At what biaxial strain in the (001) plane does the mean nearest-neighbour distance of Y2VPO8 (I-4m2) come to 1.7205 Å, within 0.0010 Å? This is settled by calculations with PBEsol in VASP. No settings other than -3, -2, -1 and 0 % were accessible to the calculations.

The search starts at −2 %, which gives 1.7278 Å. The value so far is too high. Since stretching a crystal usually moves its atoms apart, the next setting is −3 %, which gives 1.7211 Å. The search thus ends after two runs, the target of 1.7205 Å being met within the tolerance.